The goal is a maximum zone-centre phonon frequency without LO shift of 529.54 cm⁻¹, within 1.00 cm⁻¹, for Si5Ge (I-4m2). The setting to adjust is the pressure, and each run uses Tersoff in LAMMPS 22 Jul 2025. For this exercise, the available settings are limited to 0, 1, 2 and 4 GPa.

Starting at 0 GPa, the result is 525.49 cm⁻¹.

Since the starting setting was an extreme one and its result came out too low, the search can only move in one direction. Trying 1 GPa gives 532.98 cm⁻¹. In the end, neither 0 GPa nor 1 GPa gives a result within the tolerance, although 529.54 cm⁻¹ lies between their results and the two settings are neighbours. The closer one is 1 GPa, at 532.98 cm⁻¹. A straight line through both results hits the target near 0.5 GPa.